Here we search among 12 crystals that contain zirconium for a crystal with an elastic constant C33 of 40 GPa, give or take 10 GPa. Each candidate is calculated separately with LDA in CP2K.

We can draw on earlier calculations here, since they give the volume per atom of every candidate. The table that follows summarizes them.

```
candidate           volume per atom (Å³)
ZrTiCo2P2 (P-4m2)                 13.714
ZrGeTe (P4/nmm)                   20.816
Zr2SeS3 (P3m1)                    21.629
ZrPCl (P3m1)                      21.987
ZrTiSe2S2 (P-3m1)                 20.543
ZrS2 (CdI2 type)                  20.912
ZrGeO4 (I-4m2)                    12.100
ZrTiSe4 (P-3m1)                   21.851
ZrMoN2 (P-6m2)                    10.534
ZrTiCo2Bi2 (P-4m2)                18.066
ZrTe (WC type)                    23.112
ZrSnTe (P4/nmm)                   23.193
```

Earlier work on crystals that contain zirconium shows a trend that helps here, since a larger volume per atom tends to come with a lower elastic constant C33. Following this trend, we can pick the next candidate more sensibly.

We begin with Zr2SeS3, whose elastic constant C33 comes out as 52 GPa.

Since the result is too high, the next candidate should have a larger volume per atom. ZrTiSe4, at 21.851 Å³, gives 52 GPa.

The result is too high. Following our rule, we turn to ZrPCl, which has a larger volume per atom of 21.987 Å³, and obtain 43 GPa.

This crystal therefore meets the target of 40 GPa within the tolerance, and the search stops after three runs.